This section determines the biaxial strain in the (0001) plane at which the volume per atom of ZnS (P6_3mc) equals 19.8 Å³ to within 0.1 Å³, using CHGNet 0.3.0+D3(BJ) calculations in the chgnet package. The set of settings at which runs are possible is limited to -1.5, 0, +1.5 and +3 %.

The search begins at -1.5 %, where the value is 19.3 Å³. The current value is too low. It is known that stretching a crystal usually gives it more volume. The search therefore moves to 0 %, which yields 19.6 Å³. A straight line through the last two runs reaches the target at about +1.0 %. The nearest available setting, +1.5 %, gives 19.9 Å³. The result is within the tolerance, so the search is complete after three runs.